There are 10 crystals of space group Pm-3m to choose from. The aim is a shear modulus of 16.47 GPa, within 3.00 GPa. Candidates are calculated one after the other with MACE-MPA-0 in MACE.

Each candidate's volume per atom is available from earlier calculations. These values appear in the table that follows.

| candidate | volume per atom (Å³) |
|---|---|
| Ba3PbO | 33.89 |
| Eu3CoO4 | 14.95 |
| Ba3ZnO | 33.34 |
| Yb4SO3 | 15.79 |
| Cr4CN3 | 8.20 |
| Mn3InC | 12.68 |
| LiNi3C | 10.60 |
| Ba3GeO | 31.43 |
| Ba3SnO | 33.16 |
| NbO | 12.78 |

The choice is guided by a trend. For crystals of space group Pm-3m, those with a larger volume per atom mostly show a lower shear modulus.

First, Yb4SO3 is calculated. Its shear modulus is 47.05 GPa. Too high. We move to a larger volume per atom and select Ba3GeO, with 31.43 Å³. There the value is 21.99 GPa. The result lies above the target. We therefore turn to a crystal with a larger volume per atom: Ba3ZnO, at 33.34 Å³. Its value is 15.15 GPa. The result matches the target of 16.47 GPa. This crystal is the one sought.